The biaxial strain in the (10-10) plane is adjusted until the density of La2SeO2 (P-3m1) lies within 0.01 g/cm³ of 6.38 g/cm³. Each run uses PET-OMAD-S as implemented in UPET 0.3.1. The calculations are available only at the following settings: -0.5, 0, +0.5 and +1 %.

The first run, at +1 %, gives 6.27 g/cm³. It is known that stretching a crystal usually lowers its density. With the current value too low, this fixes the side on which the next setting lies. The run at 0 % gave 6.34 g/cm³. A linear estimate puts the target at roughly -0.57 %. The nearest setting, -0.5 %, gives 6.39 g/cm³. The result meets the target of 6.38 g/cm³ within the tolerance. No further run is needed, and the search ends after three runs.